### Finding a match in Grüneisen parameter among crystals of space group P6_3/mmc that contain oxygen

I wanted one of 12 crystals of space group P6_3/mmc that contain oxygen with a Grüneisen parameter of 1.479, within 0.040. The candidates were calculated one by one with PBEsol in Quantum ESPRESSO 7.5.

The table below lists the shear modulus of each candidate, as known from earlier calculations.

```
candidate,shear modulus (GPa)
KO,16.9
KNbO2,97.7
ScAuO2,43.6
InCuO2,37.4
GaCuO2,62.3
CuScO2,46.8
LiO,53.1
AlCuO2,83.1
NaNbO2,93.2
BaO,15.3
ScAgO2,39.9
LiNbO2,108.8
```

What helps here is that, in earlier results for crystals of space group P6_3/mmc that contain oxygen, a higher shear modulus has mostly come with a larger Grüneisen parameter. So the shear modulus can guide which one to check.

First up: ScAuO2, with a Grüneisen parameter of 0.834.

Too low. Moving to a higher shear modulus, the next candidate is NaNbO2 (93.2 GPa), which gives 1.474.

It's within the tolerance, so this is the one. Total: two runs.